# Searching crystals of space group Cc for a wanted bulk modulus

The question was which of 9 crystals of space group Cc had a bulk modulus of 142 GPa, within 4 GPa. We calculated the bulk modulus one candidate at a time, with PET-OMat-S in UPET 0.3.1. Earlier calculations gave the volume per atom of each candidate. The table lists them.

```
candidate    volume per atom (Å³)
Al3As2P                      22.6
NbGaBi                       22.1
CdAg2SnTe3S                  32.2
NbInBi                       24.1
Pd3PtSi3Ge                   15.5
NbAlBi                       22.2
Ga2InAsP2                    23.5
RuWN2                        10.6
PdPtSi2                      15.2
```

Among crystals of space group Cc, a larger volume per atom had mostly gone with a lower bulk modulus in earlier results. We used this to choose. We started with CdAg2SnTe3S. It gave 38 GPa. The result was below the target. We chose NbGaBi, whose volume per atom was smaller at 22.1 Å³. It gave 87 GPa. A straight line through the last two results put the target at a volume per atom of about 10.8 Å³. Of the crystals left, RuWN2 came nearest, with 10.6 Å³. It gave 217 GPa. We drew a straight line through the last two results. It reached the target at a volume per atom of about 17.2 Å³. The closest remaining candidate was Pd3PtSi3Ge (15.5 Å³). It gave 144 GPa. This crystal met the target of 142 GPa. The search ended.